Screening crystals that contain nitrogen for a given band gap

The aim is to find, among 13 crystals that contain nitrogen, one with a band gap of 1.50 eV to within 0.10 eV. Each candidate is calculated in turn with G0W0@PBE in VASP 6.6.1. All crystals entered the calculations in structures previously relaxed with PBEsol.

The table below lists the mean atomic mass of each candidate, which is already known:

| candidate | structure | mean atomic mass (u) |
|---|---|---|
| GaAl3N4 | Pm | 26 |
| Y2ScInN4 | P2/m | 49 |
| Al5GaAsPN4 | P3 | 31 |
| InAlN2 | I-42d | 42 |
| AlN | P6_3/mmc | 20 |
| NaSnN | P6_3mc | 52 |
| GaAlN2 | P4/mmm | 31 |
| ScGaN2 | P-4m2 | 36 |
| Li4NCl | R-3m | 13 |
| YAl2GaN4 | P-42m | 34 |
| Sc3GaN4 | P-43m | 33 |
| AlB3N4 | Pm | 14 |
| GaInBN3 | Cm | 40 |

Earlier results for crystals that contain nitrogen show that those with a higher mean atomic mass mostly have a smaller band gap. This guides the choice of candidates. Starting with GaAlN2, we obtain 2.39 eV. Too high. The next choice is GaInBN3, whose mean atomic mass of 40 u is higher, and its result is 2.25 eV. To bring the value down, the next candidate has a higher mean atomic mass. This is Y2ScInN4 at 49 u, giving 1.47 eV. With this, the crystal that was looked for is found.